### The share of Y replaced by Al at which YScN2 (C2) reaches a given lattice parameter a

At which share of Y replaced by Al does the lattice parameter a of YScN2 (C2) reach 5.40 Å, within 0.02 Å? Calculations with PBE in VASP answer this. The choice of setting is limited to 0, 33.3, 66.7 and 100 %.

First run: 33.3 %. Result: 5.60 Å. The result is too high. To find which way to go, the next run is at 100 %. It gives 5.32 Å. The last two runs give a straight line. It reaches the target at about 81 %. We run at 66.7 %, the nearest setting, and get 5.40 Å. This is within the tolerance of the target value. We stop here after three runs.